Calculations with PBE+D3(BJ), performed in GPAW, are used to locate the biaxial strain in the (0001) plane at which Ga3In9TeSe6S5 (P31m) has a band gap of 1.13 eV, within 0.03 eV. Within this study, a crystal can be computed at -3, -2, -1 and 0 % only.

A first calculation at 0 % yields 0.58 eV. The search began at the very edge of the available settings, and that first result fell short. The next step was therefore −1 %, and it produced 0.77 eV. Drawing a straight line through the last two points places the target near −2.9 %. The run is made at −3 %, the nearest possible setting, and returns 1.14 eV. This meets the target within the tolerance, and three runs were needed in all.